**Finding a prescribed effective hole mass within crystals of four elements**

Using PBE in SIESTA 5.4.2, we calculate the effective hole mass of one candidate after another from 8 crystals of four elements until one comes within 0.1 mₑ of 2.0 mₑ. Each candidate's band gap, known from earlier work of this kind, is given in the table that follows.

| candidate | band gap (eV) |
|---|---|
| Na2CuBr2Cl (P3m1) | 1.51 |
| Y2Sc3Al3N8 (Pmm2) | 0.50 |
| LaScAl2O6 (I-42m) | 3.04 |
| Y2TaNbO8 (P-1) | 2.28 |
| Sc2Al2InN5 (R-3m) | 1.43 |
| Al3GaSb3As (Cm) | 0.33 |
| Sc4Se2SO3 (C2) | 0.83 |
| Sr2CaHf2O7 (I4mm) | 3.55 |

Earlier results for crystals of four elements show that those with a larger band gap mostly have a larger effective hole mass. This guides the choice of the next candidate. The search begins with Sc4Se2SO3, for which the calculation gives 0.6 mₑ. As the result lies below the target, the next choice is Y2TaNbO8, with a larger band gap of 2.28 eV. It gives 3.8 mₑ. Assuming a straight line through the last two results gives an estimated band gap of 1.46 eV. Of the candidates still open, Sc2Al2InN5, with 1.43 eV, is closest. It gives 0.6 mₑ. The last two results, taken on a straight line, point to a band gap of about 1.80 eV. We therefore take Na2CuBr2Cl, whose band gap of 1.51 eV is nearest, and obtain 2.4 mₑ. The search ends here without a match. Judging by the results so far and the rule that guided the search, the crystal sought should have a band gap between 1.43 eV and 1.51 eV, yet none of the candidates still untried falls in that range. The closest result was that of Na2CuBr2Cl, at 2.4 mₑ.